The density of 12 crystals of space group I4/mcm is to be calculated with LDA in VASP, one candidate at a time, until one meets 6.023 g/cm³ within 0.200 g/cm³.

Each candidate's mean atomic mass, already known, appears in the table below.

| candidate | mean atomic mass (u) |
|---|---|
| In5Bi3 | 150.13 |
| Ba3TiO5 | 59.98 |
| Al2Cu | 39.17 |
| Mg2Ni | 35.77 |
| Fe2B | 40.83 |
| VSb2 | 98.15 |
| Zr2Ni | 80.38 |
| TlS | 118.22 |
| GaS | 50.89 |
| InS | 73.44 |
| Ba3VO5 | 60.33 |
| Mn2B | 40.23 |

Previous results for crystals of space group I4/mcm suggest that their density mostly rises with the mean atomic mass, being higher where the mean atomic mass is higher. This relation guided which candidates were tried.

The first candidate is TlS, whose density comes out as 8.111 g/cm³.

To bring the result down, we choose a crystal with a lower mean atomic mass, Zr2Ni at 80.38 u, which gives 7.760 g/cm³.

With the result too high, the search moves to GaS, whose mean atomic mass of 50.89 u is lower, and obtains 4.390 g/cm³.

The straight line through the last two points reaches the target at a mean atomic mass near 65.18 u, and Ba3VO5, whose mean atomic mass of 60.33 u is closest among those left, yields 6.029 g/cm³.

The search thus ends with this crystal as the one that was sought.